Pressure required for a given density in Ga2In3AsP4 (R3m)

At what pressure does the density of Ga2In3AsP4 (R3m) come to 4.776 g/cm³, within 0.020 g/cm³? Calculations with MACE-MPA-0 in MACE 0.3.16 answer this. The runs are restricted to 0, 2, 4 and 8 GPa.

At 0 GPa the result is 4.536 g/cm³. The value so far is too low. Since pressure raises the density, the next run uses 2 GPa, which gives 4.666 g/cm³. A straight line through the last two runs reaches the target at about 3.7 GPa, and the nearest available setting, 4 GPa, gives 4.787 g/cm³. The result matches the target of 4.776 g/cm³ within the tolerance, so the search ends after three runs.